In-plane stress of SrRuO3 (Imma) as a function of biaxial strain in the (010) plane

A series of r2SCAN calculations with VASP was used to identify the biaxial strain in the (010) plane at which the in-plane stress of SrRuO3 (Imma) comes to 3.79 GPa, within 0.80 GPa. Calculations are available only at the following settings: -2, -1, +1 and +2 %.

We began at +2 %, which yields 7.31 GPa. Because more stretching needs more tensile stress, a value that is too high indicates on which side the target lies. The next run was therefore made at +1 % and yielded 3.78 GPa. The tolerance is thus satisfied, and the search terminates after two runs.